One at a time, 13 films with (110) faces that contain tantalum are calculated with PBE in VASP until one shows a work function of 4.72 eV, within 0.03 eV.

Listed below is the mean nearest-neighbour distance of each candidate, taken from earlier calculations.

```
candidate        crystal structure                     film  mean nearest-neighbour distance (Å)
TaTe4(110)                  P4/mcc                    9.4 Å                                2.864
TaSi2(110)                  I4/mmm                    9.3 Å                                2.663
TaCoSb(110)           half-Heusler                   10.5 Å                                2.506
TiTaRu2(110)               Heusler                    4.4 Å                                2.561
ZrTaNb2Tc4(110)                  –   9 Å, Zr at the surface                                2.681
TaP(110)                    I4_1md                    4.7 Å                                2.497
TaVC2(110)                  P4/mmm                    6.5 Å                                2.098
Ta(110)                        bcc                   20.9 Å                                2.836
TaAlRu2(110)                P4/mmm                    4.4 Å                                2.580
TiTaC2(110)                 P4/mmm                    6.6 Å                                2.150
TaC(110)                         –  10 Å, Ta at the surface                                2.173
Ta5Nb2B7(110)                    –  11 Å, Nb at the surface                                2.258
TiTaSi4(110)                  F222                    6.3 Å                                2.454
```

Earlier results for films with (110) faces that contain tantalum show that those with a larger mean nearest-neighbour distance mostly have a larger work function, which guides the choice among these candidates. The first candidate is TaVC2(110), and its work function comes out as 3.78 eV. The value falls short, so the choice falls on a larger mean nearest-neighbour distance: Ta(110) (2.836 Å) yields 4.74 eV. The crystal thus meets the target within the tolerance, and the search ended.